**Finding the isotropic strain that gives Ba (bcc) the wanted pressure**

Using PBE in the unnamed plane-wave code, we look for the isotropic strain at which Ba (bcc) reaches a pressure of 0.9 GPa, allowing 0.1 GPa either way. Only a fixed set of settings is available for runs, namely -3, -2.5, -1.5, -1, -0.5, +0.5, +1, +1.5, +2, +2.5 and +3 %.

The first result, at +2 %, is -0.5 GPa.
Running +0.5 % next gives -0.1 GPa. The choice of side comes from the fact that compressing the lattice raises the pressure, and the value before it was too low.
The last two runs, joined by a straight line, point to about -3.25 %. So we take -3 %, the closest available setting, which gives 0.9 GPa.
That lands within the tolerance, so we are done after three runs.